The goal is the pressure that brings the volume per atom of CdHg4Te3Se2 (C2/m) to 25.654 Å³, within 0.100 Å³. We calculate with r2SCAN in VASP. For this question, the data set offers runs at 0, 1.5, 3 and 6 GPa and nowhere else.

We start at 0 GPa and obtain 26.772 Å³. The value so far is too high. Since pressure lowers the volume per atom, the search moves to 3 GPa, which gives 25.376 Å³. The target lies between the results at 0 GPa and 3 GPa, so the next run goes to 1.5 GPa, between them. It gives 25.992 Å³. No setting meets the target. The results at 1.5 GPa and 3 GPa, two neighbouring settings, bracket 25.654 Å³, but neither lies within the tolerance. The closest is 3 GPa, with 25.376 Å³, and a straight line between the two results reaches the target at about 2.3 GPa.